### Finding the strain along [100] under uniaxial stress at which Al2Ru (I4/mmm) reaches a target volume per atom

Which strain along [100] under uniaxial stress gives Al2Ru (I4/mmm) a volume per atom of 13.65 Å³? We accept results within 0.01 Å³. The calculations use VASP with PBEsol. The choice is limited to -1.5, -1, -0.5 and 0 %. A run at a setting in between is not possible.

The first run, at 0 %, gives 13.68 Å³. So far the result is too high. Because stretching a crystal usually gives it more volume, the next setting is −1 %. It gives 13.62 Å³. A straight line through the last two runs reaches the target at about −0.50 %. The nearest available setting is −0.5 %. It gives 13.65 Å³. That is within the tolerance, so the search stops here.

Each run is shown below, in the order in which it was made.

\begin{tabular}{lr}
\hline
strain (\%) & volume per atom (Å³) \\
\hline
0 & 13.68 \\
-1 & 13.62 \\
-0.5 & 13.65 \\
\hline
\end{tabular}